The question is which of 15 crystals that contain scandium has a minimum direct gap of 4.53 eV, within 0.10 eV. The minimum direct gap was calculated for one candidate at a time, with PBE in Quantum ESPRESSO. Earlier calculations provide the formation energy for every candidate, as shown in the following table.

```
candidate   structure  formation energy (eV/atom)
Sc2ZrGeO7      Cmc2_1                      −2.783
KScSn2O6         Amm2                      −1.871
ScInN2          P-3m1                      −0.795
BaSc2ZrO6         R32                      −3.174
Sc3Zn2InO8         Cm                      −2.499
Sc2BiN3          Immm                      −0.889
ScAl2BiO6       P-3m1                      −2.546
Sc2Al2GaN5       C2/m                      −1.198
ScInSi2O7          C2                      −2.701
ScGaN2         Pna2_1                      −1.038
Sc5Ga2N7         R-3m                      −1.351
Y2Sc4GaN7         R3m                      −1.531
YScO3            Pnma                      −3.547
ScGaInN3         I4mm                      −0.464
Rb6ScAlO6          Cm                      −1.926
```

Earlier results for crystals that contain scandium show that those with a higher formation energy mostly have a smaller minimum direct gap, and this is used to guide the choice of candidates.

The calculation for Sc2BiN3, the first candidate, gives 1.21 eV. That is too low, so the next candidate should have a lower formation energy: YScO3, at −3.547 eV/atom. It gave 4.49 eV. With this result, the crystal sought has been found, after two runs.